I tried to determine the biaxial strain in the (001) plane at which TiCoF6 (P4/mmm) reaches a strain normal to the plane of 0.334 %, allowing a deviation of 0.030 %. All runs were done with r2SCAN+rVV10 in the unnamed code. My calculations are limited to the settings -1.6, -0.8, +0.8 and +1.6 %.

The first calculation was at -0.8 %, and the result was 0.154 %. Because a crystal that is stretched in a plane usually gets thinner across it, and my value was too low, I tried -1.6 % next and obtained 0.318 %. That is close enough to the target of 0.334 %, and the search ended after two runs.